Finding the pressure that gives WMo2N3 (P6_3/mmc) a chosen lattice parameter a

At what pressure does the lattice parameter a of WMo2N3 (P6_3/mmc) reach 2.8332 Å, to within 0.0010 Å? We answer this with calculations using r2SCAN in VASP 6.6.1. Calculations are possible at 0, 2.5, 5 and 7.5 GPa, but not at any setting in between.

A first run at 5 GPa yields 2.8358 Å.

Our value is too high. It is known that pressure usually shortens the lattice parameters, so the search continues with 7.5 GPa. This gives 2.8292 Å.

No available setting meets the target. The results for the neighbouring settings 5 GPa and 7.5 GPa bracket 2.8332 Å, yet both lie outside the tolerance. The best we can do is 5 GPa, which gives 2.8358 Å, and linear interpolation puts the target at roughly 6.0 GPa.